### The volume per atom of Y2Si2O7 (C2/m) and the biaxial strain in the (100) plane needed to hit the target

To see where the volume per atom of Y2Si2O7 (C2/m) comes to 12.562 Å³ within 0.020 Å³, I varied the biaxial strain in the (100) plane and calculated each case with r2SCAN in VASP 6.6.1. Any run I do has to be at one of -3, -2, -1 and 0 %, as no other settings are possible.

I started at 0 % and got 13.043 Å³. The last result was too high, and since stretching a crystal usually gives it more volume, −2 % was the sensible next setting. That run gave 12.734 Å³. From a linear estimate based on the last two results, the target should lie near −3.1 %. I ran the closest available setting, −3 %, and got 12.575 Å³. That does it: −3 %, with a value of 12.575 Å³, found in three runs.